The target is a band gap of 1.195 eV for InSe (P-6m2), with a tolerance of 0.040 eV, and the setting to be varied is the biaxial strain in the (0001) plane. The calculations are done with HSE03 in VASP 6.6.1. The crystal structures used here had been relaxed beforehand with PBE+D3(BJ). It should be kept in mind that the runs are restricted to the settings -3, -1.5, 0 and +1.5 %.

The search begins at +1.5 %, where the result is 0.601 eV. The search began at one of the two extreme settings, and the value obtained there was too low. This leaves only the settings on a single side as options, and 0 % was run next. It gave 0.895 eV. By a linear estimate from the two most recent runs, the target lies at about −1.5 %. The calculation at the nearest available setting, −1.5 %, gives 1.188 eV. This is within the tolerance, and the search ends here after three runs.